Calculations with PET-OMat-S+D3(BJ) in UPET were used to find the biaxial strain in the (0001) plane at which WSeS (P6_3mc) attains a maximum zone-centre phonon frequency without LO shift of 418.38 cm⁻¹, within 0.40 cm⁻¹. The settings available for the runs are limited to -1, 0, +1 and +2 %.

A first run was made at 0 % and gave 419.20 cm⁻¹.

As the value was too high and the direction of change was not yet known, a second run was made at +1 %. It gave 416.96 cm⁻¹.

The search ended without a suitable setting. The target of 418.38 cm⁻¹ lies between the results for the neighbouring settings 0 % and +1 %, but neither is within the tolerance. The closer of the two is 0 %, with 419.20 cm⁻¹, and a straight line between the two results reaches the target at about +0.4 %.